For WMoO6 (P2_1), I look for the biaxial strain in the (001) plane that brings the density to 5.39 g/cm³, with a tolerance of 0.01 g/cm³. Each run is a SevenNet-0 calculation in SevenNet. I can only run the calculation at the following settings: -2, -1, 0 and +2 %.

At -1 % the calculation gives 5.44 g/cm³. My result is too high at this point. Since stretching a crystal usually lowers its density, the next setting should be +2 %. It gives 5.21 g/cm³. Fitting a straight line through the two latest runs, I estimate -0.3 %. At 0 %, the closest setting available, the value is 5.39 g/cm³. That is close enough to the target of 5.39 g/cm³, and I stop after three runs.